We seek a crystal with a formation energy of -0.96 eV/atom, within 0.10 eV/atom, among 9 crystals of three elements. Each candidate is calculated in turn with WC, using SIESTA 5.4.2. The table below lists the mean nearest-neighbour distance for each candidate. These values come from earlier calculations.

```
candidate,structure,mean nearest-neighbour distance (Å)
YAgO2,P-6m2,2.290
ScNbO4,P2/c,1.948
In3Sb2As,P3m1,2.743
AlIn7As8,Pmm2,2.605
NaCuO,P4/mmm,2.007
TaSbSe5,I4mm,2.500
Y3TiO6,P-62m,2.048
In4NiCu,I422,2.718
Ca2AuN,Cmcm,2.496
```

Earlier work on crystals of three elements links the mean nearest-neighbour distance to the formation energy. Where the mean nearest-neighbour distance is larger, the formation energy is mostly higher as well. This guides the selection.

First, In3Sb2As is examined. Its formation energy is -0.11 eV/atom. Too high a value calls for a smaller mean nearest-neighbour distance. The candidate TaSbSe5, with 2.500 Å, is calculated next and gives 0.12 eV/atom. For TaSbSe5, the value moved the wrong way. The mean nearest-neighbour distance alone does not determine the result. Further candidates are examined. Since the result is too high, a candidate with a smaller mean nearest-neighbour distance is chosen. YAgO2 has a mean nearest-neighbour distance of 2.290 Å and gives -2.12 eV/atom. This result is too low. A crystal with a larger mean nearest-neighbour distance is taken next. This is Ca2AuN, with a mean nearest-neighbour distance of 2.496 Å, and it gives -1.00 eV/atom. This crystal meets the target of -0.96 eV/atom within the tolerance. Four runs were needed in total.